I have 11 crystals that contain antimony to choose from, and I want one with a density of 7.863 g/cm³ within 0.100 g/cm³. I compute the density for one candidate at a time, with PET-OMAD-S in UPET 0.3.1.

The mean atomic mass of each candidate is already known and is listed below.

```
candidate       structure  mean atomic mass (u)
InCdSbS4              I-4                  68.2
CaAuSb       half-Heusler                 119.6
Ga4SbP3               R3m                  61.7
Li2NbSbO6             R-3                  32.5
AlGa3Sb2P2           Pmm2                  67.7
InSb                 C2/m                 118.3
LaAuSb2            P4/nmm                 144.8
NaSbS3                R3c                  48.2
Ga7Sb4As3              Cm                  85.7
Al3In3Sb2N4          P3m1                  60.4
BiSbSe3               R3m                 113.5
```

Among crystals that contain antimony, earlier results show that a higher mean atomic mass mostly goes with a higher density. I let this guide which candidate to try.

I started with BiSbSe3. Its density comes out as 7.367 g/cm³.

The value is below the target. I therefore chose CaAuSb, with its higher mean atomic mass of 119.6 u, and got 7.911 g/cm³.

This is the crystal I was looking for, so the search ends after two runs.